Here the aim was an effective hole mass of 0.619 mₑ, within 0.050 mₑ, among 11 crystals that contain indium. Each candidate was calculated in turn at the r2SCAN level in VASP 6.6.1. As a starting point, the following table gives the minimum direct gap of each candidate from earlier calculations.

```
candidate           minimum direct gap (eV)
Li2GaInS4 (I-4)                       3.134
ScAl2InN4 (P4/mmm)                    1.470
VInO4 (Cmmm)                          0.910
In4AsP3 (Amm2)                        0.737
Y3Sc2InN6 (P-3m1)                     1.486
In3Br2Cl (P-6m2)                      1.488
AlIn3N4 (P3m1)                        0.600
Y2GaIn3N6 (Cm)                        1.417
Al2GaInSb4 (R3m)                      0.365
GaIn3N4 (Pm)                          0.358
InAlN2 (Pmc2_1)                       1.797
```

Among crystals that contain indium, a larger minimum direct gap has mostly gone with a larger effective hole mass in earlier results. The search was guided by this relation.

We began with ScAl2InN4, whose effective hole mass comes out as 0.488 mₑ.

With the value below the target, we turned to InAlN2, whose minimum direct gap is larger at 1.797 eV, giving 0.595 mₑ.

This crystal is therefore the one sought, and the search ended after two runs.